A wanted minimum direct gap for Pb3SeS2 (I4/mmm) by adjusting the biaxial strain in the (001) plane

Calculations with PBE in FLEUR MaX-R8.1 are used to find the biaxial strain in the (001) plane at which the minimum direct gap of Pb3SeS2 (I4/mmm) equals 0.291 eV within 0.007 eV. The structures used here had earlier been relaxed with PBEsol. The available settings are -1, -0.5, 0, +0.5 and +1 %. No other setting can be run.

First, 0 %: the run gives 0.254 eV.
That is too low, and one run does not show which way to go, so a second run follows at -0.5 %. It gives 0.216 eV.
The last two runs, joined by a straight line, point to about +0.49 %. At +0.5 %, the nearest available setting, the result is 0.288 eV.
Since the result is within the tolerance, the search ends.